**Finding the strain along [0001] under uniaxial stress that gives SiO2 (P3_221) the density we want**

Here we're looking for the strain along [0001] under uniaxial stress that gives SiO2 (P3_221) a density of 2.648 g/cm³, within 0.005 g/cm³. The calculations are done with non-SCC DFTB in DFTB+ 25.1. The runs are limited to -2, -1, 0, +1 and +2 %, with nothing in between.

Starting at 0 %, we get 2.705 g/cm³. We know that stretching a crystal usually lowers its density. With the current value too high, the sensible next step is +2 %, and that gives 2.651 g/cm³. That lands inside the tolerance around the target of 2.648 g/cm³, so we stop.